# Screening crystals of space group R3 for their shear modulus

Among 11 crystals of space group R3, which one has a shear modulus of 60 GPa to within 3 GPa? We calculate the shear modulus with SevenNet-0 in SevenNet, taking one candidate at a time.

The following table gives the formation energy for each candidate. All values come from earlier calculations.

| candidate | formation energy (eV/atom) |
|---|---|
| GaIn2BiS6 | -0.4386 |
| HfZn2PbO6 | -1.8464 |
| TiNi8Si6Ge | -0.4958 |
| Zr3Ge3N8 | -0.6208 |
| ScAlGa2O6 | -2.5547 |
| Al3InO6 | -2.6247 |
| MgZnGeSnO6 | -1.8517 |
| AlBi3O6 | -1.5970 |
| Zn2SiSnO6 | -1.7849 |
| Y3ScIn4O12 | -2.5583 |
| YScAlInO6 | -2.8185 |

Among crystals of space group R3, a higher formation energy mostly goes with a lower shear modulus, as earlier results show. This tells us which candidates to try first.

Starting with Y3ScIn4O12, we obtain a shear modulus of 54 GPa. This is too low, so the next candidate should have a lower formation energy. We take YScAlInO6, with a formation energy of -2.8185 eV/atom, and obtain 61 GPa. With 61 GPa, YScAlInO6 lies within the tolerance, and the search ends after two runs.